Which of these 9 crystals of space group F-43m that contain oxygen has a minimum direct gap of 3.10 eV, within 0.10 eV? We calculate the minimum direct gap one candidate at a time with AM05 in SIESTA.

Here is the volume per atom of each candidate, as found in earlier calculations.

```
candidate   volume per atom (Å³)
KCaZrTaO6                 13.244
MgHfTiPbO6                12.623
ZrSiO4                    23.567
KCaZrBiO6                 14.344
SrMgHfTiO6                12.507
CsLiMoO4                  21.433
RbIO4                     25.298
KCaZrNbO6                 13.265
CsLiCrO4                  19.201
```

We can use what is known for crystals of space group F-43m that contain oxygen. In earlier results, those with a larger volume per atom mostly had a larger minimum direct gap, so that is how we pick. We start with KCaZrBiO6: 1.10 eV. Below the target, so a larger volume per atom is next: CsLiMoO4 with 21.433 Å³. Result: 4.55 eV. From the last two results, a straight line gives a volume per atom of about 18.454 Å³. Closest among the rest is CsLiCrO4 at 19.201 Å³, which gives 3.05 eV. So this crystal is the one we were looking for.